**Finding a target ionisation energy among films that contain phosphorus**

The task is to find a crystal with an ionisation energy of 4.868 eV, within 0.070 eV. There are 9 films that contain phosphorus to choose from. We calculate them one by one with PBEsol in VASP 6.6.1. The atomic positions and cells had been relaxed with r2SCAN before these runs.

Below is the band gap of each candidate, as found in earlier calculations.

| candidate | crystal structure | film | band gap (eV) |
|---|---|---|---|
| B4PN3(010) | Cm | 6.8 Å | 1.119 |
| AlBPN(11-20) | P3m1 | 7.9 Å | 1.695 |
| B2PN(11-20) | R3m | 8.6 Å | 0.198 |
| BaCd2P2(11-20) | P-3m1 | 6.7 Å | 0.502 |
| P3N5(100) | Imm2 | 5.2 Å | 1.799 |
| Al2PN(100) | P-4m2 | 16.0 Å | 0.607 |
| In6SbAs2P3(10-10) | P31m | 19.5 Å | 0.455 |
| Al6SbAs3P2(010) | Cm | 18.2 Å | 1.267 |
| Ca4P2O(100) | I4/mmm | 11.3 Å | 0.203 |

Among films that contain phosphorus, a larger band gap mostly goes with a higher ionisation energy. Earlier results show this. It guides our choice. The first candidate is B4PN3(010). Its ionisation energy comes out as 5.690 eV. This is too high. So we pick a crystal with a smaller band gap: Al2PN(100), with 0.607 eV. It gives 4.822 eV. That is close enough. Al2PN(100) gives 4.822 eV, which matches the target of 4.868 eV.